Sought: the biaxial strain in the (001) plane at which Zn2BeHgTe4 (Pm) has a mean nearest-neighbour distance of 2.623 Å, within 0.002 Å. Calculations with MACE-MPA-0 in MACE. Of all settings, only 0, +1.5, +3 and +4.5 % can be used for runs.

Starting at +4.5 %, the result is 2.635 Å.

It is known that stretching a crystal usually moves its atoms apart. With the value too high, this favours +3 %, which gives 2.624 Å.

That matches 2.623 Å within tolerance, and the search stops here, after two runs.